For VNi2Pd3Si3 (Amm2), the share of Si replaced by Ge yielding a maximum atomic spin moment of 0.82 μB to within 0.01 μB is sought. PBEsol calculations with GPAW are used for this purpose. The search was confined to the discrete settings 0, 33.3, 66.7 and 100 %.

The first run, at 66.7 %, gives 0.97 μB. The result is too high. Since a single run does not indicate which direction to take, a further calculation at 33.3 % is made, yielding 0.96 μB. Since the target has not yet been reached, the setting is moved further in the same direction to 0 %, where 0.82 μB is obtained. This result is within the tolerance, so the search was concluded.

The runs are summarized below in chronological order.

| share replaced (%) | max. spin moment of an atom (μB) |
|---|---|
| 66.7 | 0.97 |
| 33.3 | 0.96 |
| 0 | 0.82 |